Among 12 crystals that contain bismuth, we seek one whose formation energy is -0.909 eV/atom within 0.100 eV/atom, calculating candidates one by one with SevenNet-0 in SevenNet. The mean atomic mass of each candidate is already known and listed below.

```
candidate,structure,mean atomic mass (u)
Bi4TeSO4,Cmmm,106.0
TaBiO4,I4_1/amd,75.7
KLiBi2O6,R3m,56.0
Rb3Bi,Fm-3m,116.3
NbPb2BiO6,P4/mmm,81.2
GaBiO3,R-3c,65.3
Os2Bi2O7,Fd-3m,82.8
NbPb2BiO6,Amm2,81.2
LuBiSb,C2,168.6
LaScAlBiO6,R3,51.6
CuBiTe2,P-4m2,131.9
LiHf2BiO6,R3,66.9
```

The choice is guided by earlier results for crystals that contain bismuth: in these, a higher mean atomic mass mostly comes with a higher formation energy.

For Os2Bi2O7, the first candidate, the result is -1.112 eV/atom. This is too low, so a crystal with a higher mean atomic mass is next: Bi4TeSO4, with 106.0 u. It gives -0.956 eV/atom. This crystal meets the target of -0.909 eV/atom, so the search ends after two runs.